The goal is an electron affinity of 6.074 eV, within 0.100 eV, found among 12 films that contain tin. The electron affinity of each candidate is calculated in turn with LAK in VASP 6.6.1. Relaxation of the structures was done separately, with PBE.

We have the band gap for all candidates from earlier calculations. They are listed here.

\begin{tabular}{lrrr}
\hline
candidate & crystal structure & film & band gap (eV) \\
\hline
ZnSn2O5(001) & Cmcm & 5.2 Å & 0.4 \\
MgSn2O3(010) & P2\_1/m & 6.0 Å & 1.8 \\
Ge2Sn2Te3Se(010) & Cm & 10.8 Å & 0.8 \\
Ge5Sn(110) & C2/m & 7.9 Å, H-capped & 1.8 \\
CdSnO3(001) & Pnma & 5.6 Å & 1.3 \\
SnPbTeSe(11-20) & R3m & 8.9 Å & 1.1 \\
SnS(110) & Pnma & 7.6 Å & 1.4 \\
ZrSnO4(001) & I4\_1/amd & 3.4 Å & 0.9 \\
SnO2(001) & I4\_1/amd & 10.4 Å & 0.3 \\
TiSnPb2O6(100) & I4/m & 11.4 Å & 2.5 \\
SiGe2Sn(11-20) & R3m & 4.2 Å, H-capped & 2.3 \\
Mg2TiSnO6(0001) & – & 9 Å, Sn at the surface & 2.5 \\
\hline
\end{tabular}

We can use a trend seen before in films that contain tin: a larger band gap mostly comes with a smaller electron affinity. It points to the next candidate. For SnS(110), the first candidate, the calculation gives 3.896 eV. The value falls short, so we pick SnO2(001), with a smaller band gap of 0.3 eV. Its result is 6.381 eV. The linear estimate is a band gap of about 0.4 eV. ZnSn2O5(001), whose band gap is 0.4 eV, comes nearest and gives 6.012 eV. Found it after three runs. The search ends.